Selection from films that contain calcium by work function

The aim is to identify, among 9 films that contain calcium, one with a work function of 5.118 eV (within 0.090 eV), calculating candidates one after another with PBE in VASP. The mean nearest-neighbour distance of each candidate, known from earlier calculations, is listed in the following table.

| candidate | crystal structure | film | mean nearest-neighbour distance (Å) |
|---|---|---|---|
| CaSn(100) | Cmcm | 4.8 Å | 3.0280 |
| SrCa(110) | P4/mmm | 17.3 Å | 4.0095 |
| CaCo2As2(100) | I4/mmm | 8.0 Å | 2.4034 |
| CaSi(001) | Cmcm | 11.7 Å | 2.7476 |
| CaB6(110) | Pm-3m | 14.7 Å | 1.8600 |
| Sr6CaLa(111) | – | 14 Å, La at the surface | 4.0048 |
| CaSi2(11-20) | – | 8 Å, Ca at the surface | 2.6525 |
| CaYSi4(11-20) | – | 8 Å, Y at the surface | 2.6077 |
| CaZn3Se4(010) | Amm2 | 5.1 Å | 2.4470 |

The choice of candidates was guided by earlier results for films that contain calcium, in which those with a larger mean nearest-neighbour distance mostly show a smaller work function.

For CaCo2As2(100), the first candidate, the result is 4.230 eV. Since the value falls short, a candidate with a smaller mean nearest-neighbour distance comes next. That is CaB6(110) (1.8600 Å), which gives 5.075 eV. This crystal is therefore the one sought, and the search ends here.